Sought here is the pressure at which CrMo3CN3 (Pm) attains a lattice parameter b of 2.8491 Å, within 0.0009 Å, as calculated with PBE in VASP. Only the following settings are available for the runs: 0, 1.5, 3 and 6 GPa.

Starting at 0 GPa, the calculation yields 2.8512 Å.

It is known that pressure usually shortens the lattice parameters. As the current value is too high, the next setting is 1.5 GPa, and it gives 2.8466 Å. Neither 0 GPa nor 1.5 GPa comes within the tolerance, although their results enclose 2.8491 Å and no setting lies between them. Of the two, 0 GPa is closer, with 2.8512 Å. Interpolating linearly gives about 0.7 GPa as the point where 2.8491 Å would be reached.